### Searching among films with (10-10) faces for a target surface energy

The task is to find which of 12 films with (10-10) faces has a surface energy of 3.82 J/m², within 0.07 J/m². The surface energy is calculated one candidate at a time with r2SCAN in VASP. From earlier calculations, the mean nearest-neighbour distance of each candidate is already known:

| candidate | crystal structure | film | mean nearest-neighbour distance (Å) |
|---|---|---|---|
| TiPdGe(10-10) | P-62m | 7.6 Å | 2.5463 |
| Pd2As(10-10) | P-62m | 11.6 Å | 2.4794 |
| Pb(10-10) | hcp | 9.0 Å | 3.3677 |
| HgSe(10-10) | P3_121 | 6.2 Å | 2.5150 |
| Cd2SeS(10-10) | P6_3mc | 11.0 Å | 2.5229 |
| ZnS(10-10) | P6_3mc | 4.4 Å | 2.1795 |
| CdSe(10-10) | wurtzite | 3.7 Å | 2.5825 |
| CdTe(10-10) | wurtzite | 15.8 Å | 2.8026 |
| AlN(10-10) | P6_3/mmc | 17.2 Å | 1.8892 |
| ZrAl2(10-10) | P6_3/mmc | 9.1 Å | 2.7402 |
| SrAg4Sb2(10-10) | R-3m | 5.4 Å | 2.8273 |
| Ta2C(10-10) | CdI2 type | 8.0 Å | 2.1451 |

The choice is guided by earlier results for films with (10-10) faces: in those, a larger mean nearest-neighbour distance mostly came with a lower surface energy.

The search begins with Pb(10-10). Its surface energy is 0.35 J/m².

That is too low, so the next candidate should have a smaller mean nearest-neighbour distance: Ta2C(10-10), with a mean nearest-neighbour distance of 2.1451 Å. It gives 3.84 J/m².

That is close enough to 3.82 J/m², so the search stops with this crystal.